The aim is a uniaxial stress of −1.166 GPa for Si5Ge3 (Cm), within 0.200 GPa, by changing the strain along [100] under uniaxial stress. Each setting was calculated with PBEsol, using the unnamed code. Since the calculations can only be done at -1.5, -0.75, +0.75 and +1.5 %, the question really comes down to which of these settings gets closest.

At +1.5 %, the starting point, the result is 2.362 GPa.

The current result is too high, and more stretching needs more tensile stress. Putting those two together, the next setting to try was −0.75 %. It gave −1.215 GPa.

That is within the tolerance, so the search stops here.